How the mean nearest-neighbour distance of GaIn3Te4 (I-42m) depends on share of In replaced by Al

The target is a mean nearest-neighbour distance of 2.882 Å for GaIn3Te4 (I-42m), within 0.004 Å. I varied the share of In replaced by Al and calculated each setting with PBEsol in VASP 6.6.1. I can only run it at 0, 33.3, 66.7 and 100 %.

At 66.7 %, the first result is 2.813 Å. That is too low. One run doesn't show which way to go, so I made a second one at 0 %. It gives 2.880 Å. This one is within the tolerance. The search is finished.